Target: Young's modulus of SiGe (zinc blende) equal to 138.6 GPa (tolerance 3.0 GPa). Varied: share of Si replaced by Sn. Method: PBEsol, GPAW 26.7.0. Runs exist for 0, 25, 50, 75 and 100 % only. Other settings are not covered.

Starting value: 101.2 GPa at 50 %.

Too low. To find the direction, the next run is made at 0 %, giving 137.3 GPa.

This is within the tolerance, and the search ends.